We look for a crystal with a minimum direct gap of 4.459 eV, give or take 0.200 eV, among 9 crystals that contain silicon. The calculations use revPBE in ABINIT and are done for one candidate at a time.

Earlier calculations give the mean nearest-neighbour distance of each candidate, listed in the table below.

| candidate | structure | mean nearest-neighbour distance (Å) |
|---|---|---|
| SiO2 | I4_1/amd | 1.7705 |
| MgSiN2 | P3m1 | 1.7987 |
| SiO2 | Fd-3m | 1.6165 |
| SiGe5N8 | F-43m | 1.9051 |
| SiO2 | rutile | 1.7737 |
| SiC | zinc blende | 1.9013 |
| SiSn | zinc blende | 2.6458 |
| ZnSiN2 | R3m | 1.7940 |
| Hf5SiN8 | F-43m | 2.0186 |

For crystals that contain silicon, earlier results suggest that the minimum direct gap tends to be smaller when the mean nearest-neighbour distance is larger. We let this guide the search.

We start with Hf5SiN8. The calculation gives 1.186 eV. This is too low, so we turn to a crystal with a smaller mean nearest-neighbour distance: SiO2 (I4_1/amd), with 1.7705 Å. It gives 6.457 eV. The linear estimate from the last two results is a mean nearest-neighbour distance of about 1.8645 Å. We take SiC, whose mean nearest-neighbour distance of 1.9013 Å is nearest, and obtain 4.552 eV. This crystal meets the requirement, and we stop here after three runs.